Matching a required ionisation energy within a set of films that contain chlorine

The task is to find which of 13 films that contain chlorine has an ionisation energy of 5.974 eV, within 0.090 eV. The ionisation energy is calculated with PBE in the unnamed plane-wave code, one candidate at a time. Previous calculations provide the mean nearest-neighbour distance for all candidates. They are shown in the table that follows.

| candidate | crystal structure | film | mean nearest-neighbour distance (Å) |
|---|---|---|---|
| LaClO(101) | P4/nmm | 14.2 Å | 2.573 |
| CsCl(110) | – | 14 Å, Cl at the surface | 3.523 |
| Cd3Cl2F4(111) | – | 10 Å, Cl at the surface | 2.431 |
| Cs5I2Cl3(110) | – | 14 Å, I at the surface | 3.539 |
| Li2ClF(11-20) | P3m1 | 10.7 Å | 1.954 |
| PbSbClO2(100) | Cmcm | 8.5 Å | 2.330 |
| K3Ag2Cl5(110) | – | 11 Å, Ag at the surface | 2.860 |
| CsKPtBr3Cl3(11-20) | R3m | 15.0 Å | 2.652 |
| Na4MgTe2Cl2(100) | I4/mmm | 8.8 Å | 2.787 |
| Tl2SnCl6(111) | Fm-3m | 17.8 Å | 2.680 |
| Sr3Ca2PbCl12(11-20) | – | 8 Å, Ca at the surface | 2.899 |
| SrClF(100) | P4/nmm | 6.2 Å | 2.610 |
| Rb2K3Cl5(110) | – | 11 Å, Rb at the surface | 3.165 |

Among films that contain chlorine, a larger mean nearest-neighbour distance has mostly gone together with a lower ionisation energy in earlier results, and the search makes use of this.

First we calculate SrClF(100), which gives 6.989 eV. To bring the value down, we move to a larger mean nearest-neighbour distance and take Rb2K3Cl5(110), at 3.165 Å. The calculation gives 5.531 eV. A straight line through the last two results puts the target at a mean nearest-neighbour distance of about 2.996 Å. Of the remaining candidates, Sr3Ca2PbCl12(11-20) comes nearest, at 2.899 Å, and it gives 6.122 eV. Taken as a whole, the search leads to a plain conclusion. According to both the results and the rule that steered the search, a crystal meeting the target of 5.974 eV would need a mean nearest-neighbour distance between 2.899 Å and 3.165 Å. None of the remaining candidates has a mean nearest-neighbour distance in that range, so no further run followed the three runs already made. Of the crystals computed, Sr3Ca2PbCl12(11-20) came closest, with 6.122 eV.